Which of 12 crystals that contain niobium reaches a density of 4.396 g/cm³, within 0.200 g/cm³? To answer this, I computed the density of one candidate at a time with SevenNet-l3i5 in SevenNet. The following table lists the mean atomic mass, already known for every candidate.

| candidate | mean atomic mass (u) |
|---|---|
| NbAlRu2 (Heusler) | 81 |
| Ca2NbBiO6 (Pmm2) | 48 |
| Nb2Cr2CN (P4mm) | 53 |
| YNbO4 (I-4m2) | 41 |
| ZrHf2NbO8 (Amm2) | 56 |
| TiNbSi2 (Immm) | 49 |
| NbCu (CsCl type) | 78 |
| Nb2WCN2 (Cm) | 68 |
| Nb3Zn (Pmm2) | 86 |
| NbWSi2Ge2 (Cm) | 80 |
| Hf2TiNbO8 (Cm) | 52 |
| Ti2NbMoN4 (P3m1) | 43 |

Among crystals that contain niobium, a higher mean atomic mass has in earlier calculations mostly gone together with a higher density, and I relied on this to choose the next candidate. I started the search with Nb2Cr2CN, whose density came out as 7.523 g/cm³. That is too high. Moving to a lower mean atomic mass, I calculated YNbO4, whose mean atomic mass is 41 u, and found 4.459 g/cm³. This matches the target of 4.396 g/cm³ within the tolerance, so the search ended here after two runs.